This section determines, by PBE calculations in Quantum ESPRESSO, the biaxial strain in the (11-20) plane that brings the volume per atom of TiNbVN3 (P3m1) to 9.71 Å³ with a tolerance of 0.02 Å³. It should be borne in mind that the workflow permits runs at -1.6, -0.8, 0, +0.8 and +1.6 % alone.

The search begins at 0 %, where the value is 9.81 Å³. It is known that stretching a crystal usually gives it more volume. With the present value too high, the search therefore moves to -1.6 %, which returns 9.59 Å³. The last two points, joined by a straight line, meet the target at around -0.73 %. Taking the nearest available setting, -0.8 %, the result is 9.70 Å³. That lies within tolerance of the target of 9.71 Å³, and the search stops after three runs.